My aim was to find the strain along the line at right angles to a shortest lattice vector under uniaxial stress for which the minimum direct gap of InB2N3 (single layer) comes to 3.06 eV with an accuracy of 0.01 eV. I did this with PBE in CP2K. The settings available to me were 0, +0.75, +1.5 and +3 %, and no others.

For a starting point I chose 0 %. This gave 3.22 eV. The starting setting was already at the limit of the range, and the value was too high, so only one direction was left to search. The run with +1.5 % gave 3.14 eV. A straight line through the last two runs reaches the target at about +3.00 %. The nearest setting I could use was +3 %, and it gave 3.06 eV. Since this lies within the tolerance, I took it as the final result and stopped.